Setting the volume per atom of In (I4/mmm) by adjusting the pressure

This section determines the pressure for which In (I4/mmm) attains a volume per atom of 25.31 Å³, to within 0.05 Å³, using PBEsol calculations in the unnamed plane-wave code. Only the settings 0, 0.5, 1 and 2 GPa are available for the runs.

As a starting point, a run at 0 GPa yields 25.60 Å³. So far the value is too high. Since pressure lowers the volume per atom, the next setting should lie on the side that corrects this, and 1 GPa was chosen. It gave 25.05 Å³. Drawing a straight line through the last two runs places the target near 0.53 GPa. The closest setting that can be used is 0.5 GPa, and there the result is 25.32 Å³. With this result the target of 25.31 Å³ is met within the tolerance, and the search ends.